This section finds the biaxial strain in the (100) plane that gives MnN (I4/mmm) a volume per atom of 8.730 Å³, within 0.020 Å³. All runs used PBEsol as implemented in the unnamed code. Only -2, -1, 0, +1 and +2 % are available as settings for the runs.

The first run, at -1 %, gives 8.384 Å³. It is known that stretching a crystal usually gives it more volume. The result so far was too low, so the next setting was 0 %. This gave 8.500 Å³.

A straight line through the last two runs reaches the target at about +2.0 %. The nearest available setting is +2 %, which gives 8.740 Å³. The search stops here, since the result matches 8.730 Å³ within the tolerance.